**Searching crystals of space group Immm that contain oxygen for one with the wanted shear modulus**

To find a crystal with a shear modulus of 57 GPa (within 1 GPa) among 12 crystals of space group Immm that contain oxygen, I ran MACE-MPA-0 calculations in MACE, one candidate after another.

From earlier calculations, the mean nearest-neighbour distance of each candidate is as follows:

```
candidate   mean nearest-neighbour distance (Å)
Li2TiO3                                  1.9968
Sc2TaNbO8                                2.0160
IrRu3O8                                  1.9790
Hf2TiO6                                  2.1346
ZrTiGe2O8                                1.9495
Ce2HfO6                                  2.2536
HfV3O8                                   1.9441
Na2TiO3                                  2.0842
Nb3RuO8                                  2.0237
Lu2TaNbO8                                2.0271
La3Sn2N3O4                               2.2156
K2TiO3                                   2.1977
```

I chose candidates with one trend in mind: in earlier results for crystals of space group Immm that contain oxygen, those with a larger mean nearest-neighbour distance tend to have a lower shear modulus.

Nb3RuO8 was calculated first and gave a shear modulus of 73 GPa. Too high, so I moved to a crystal with a larger mean nearest-neighbour distance, namely Hf2TiO6 (2.1346 Å), which gave 61 GPa. Fitting a straight line to the last two results gives a mean nearest-neighbour distance of 2.1716 Å or so for the target. Among the rest, K2TiO3 is closest at 2.1977 Å, and its value came to 44 GPa. I've come to the end of the search without finding a match. Going by the results so far and the rule we've been searching by, the crystal we want should have a mean nearest-neighbour distance between 2.1346 Å and 2.1977 Å, but none of the candidates I haven't yet tried falls in that range. Over three runs in all, the nearest I got was Hf2TiO6, at 61 GPa.